We search 11 crystals of space group P6_3/mmc for a mean nearest-neighbour distance of 3.40 Å, allowing 0.04 Å either way. One candidate at a time, the mean nearest-neighbour distance is calculated with PBE in VASP 6.6.1. The table below lists the mean atomic mass of each candidate, which is already known.

```
candidate  mean atomic mass (u)
FeGe                      64.24
LiGaC                     29.56
HfRe2                    183.64
In                       114.82
YAgO2                     57.19
Ag3As                     99.63
Zr2Al3C4                  34.60
NaFeSn                    65.85
MgVP2                     34.30
YN                        51.46
CsNiI3                   114.46
```

For crystals of space group P6_3/mmc, earlier results point to a simple trend: the mean atomic mass and the mean nearest-neighbour distance tend to rise together, so a higher mean atomic mass mostly means a larger mean nearest-neighbour distance. That trend guides our choice. First up is NaFeSn. Its mean nearest-neighbour distance is 2.83 Å. We are too low, which points to a crystal with a higher mean atomic mass. With 114.82 u, In fits, and it gives 3.39 Å. In meets the target with 3.39 Å, after two runs.